The question is which of 9 crystals that contain nitrogen has a band gap of 5.7 eV, within 0.1 eV. It is answered by calculating the band gap of the candidates one by one, with HSE06+D3(BJ) in the unnamed plane-wave code. Before these calculations, the crystal structures had been relaxed with PBE. Each candidate has a known mean atomic mass, and these values are listed in the following table.

| candidate | structure | mean atomic mass (u) |
|---|---|---|
| TiTaN2 | Imm2 | 64.2 |
| YSc2InN4 | R3m | 43.7 |
| Al4SbAs2N | R3m | 49.2 |
| ScN | rock salt | 29.5 |
| Si3N4 | P6_3/m | 20.0 |
| YSc2GaN4 | R3m | 38.1 |
| Sc3Al2N5 | C2/m | 25.9 |
| AlIn4Sb3N2 | R3m | 88.0 |
| YSc4AlN6 | C2/m | 31.6 |

Among crystals that contain nitrogen, a higher mean atomic mass has mostly been found together with a smaller band gap in earlier results. The search is guided by this rule. The first candidate is YSc2InN4, for which a band gap of 1.8 eV is obtained. This result is too low, so a crystal with a lower mean atomic mass is chosen next: Si3N4, whose mean atomic mass is 20.0 u. It gives 5.7 eV. This result lies within the tolerance, and the search among the crystals is stopped here after two runs.